Which of these 11 films with (111) faces reaches a work function of 3.555 eV, to within 0.050 eV? To find out, we run PBE calculations in Quantum ESPRESSO 7.5, one crystal after another. For reference, the candidates and their mean nearest-neighbour distances from earlier calculations are:

```
candidate,crystal structure,film,mean nearest-neighbour distance (Å)
Zr3Al(111),Cu3Au type,10.1 Å,3.01
In2Au(111),antifluorite,15.5 Å,2.89
LaIn3(111),Cu3Au type,11.1 Å,3.32
LaPb3(111),Cu3Au type,11.5 Å,3.40
FeW3(111),–,"7 Å, Fe at the surface",2.55
Al3In2(111),–,"12 Å, In at the surface",2.86
Ti2In5(111),–,"8 Å, Ti at the surface",2.98
Cu(111),fcc,12.6 Å,2.56
In2Pt(111),antifluorite,11.2 Å,2.78
NiPt3(111),Cu3Au type,6.7 Å,2.70
Sn(111),fcc,11.2 Å,3.33
```

Among films with (111) faces, a larger mean nearest-neighbour distance has mostly gone with a smaller work function in earlier results, and the search uses this to choose candidates. To begin, we calculate Cu(111) and obtain 4.836 eV. Above target. Going to a larger mean nearest-neighbour distance, we calculate LaIn3(111) (3.32 Å) and get 3.561 eV. The result lies within the tolerance, which makes this crystal the answer.